Here we search for the pressure that gives Y3NbO7 (Cmmm) a lattice parameter b of 10.4107 Å, with a tolerance of 0.0200 Å, by running PET-MAD-S 1.6 calculations in UPET. Runs are available at 0, 5, 10 and 20 GPa and at no other settings.

To begin, we try 0 GPa. The result is 10.5382 Å.

The value so far is too high. We know that pressure usually shortens the lattice parameters, so the next setting to try is 10 GPa. It gives 10.2898 Å.

A linear estimate from the last two runs points to about 5.1 GPa. The nearest setting available is 5 GPa, and there the result is 10.4066 Å.

This is within the tolerance of the target, so the search ends here after three runs.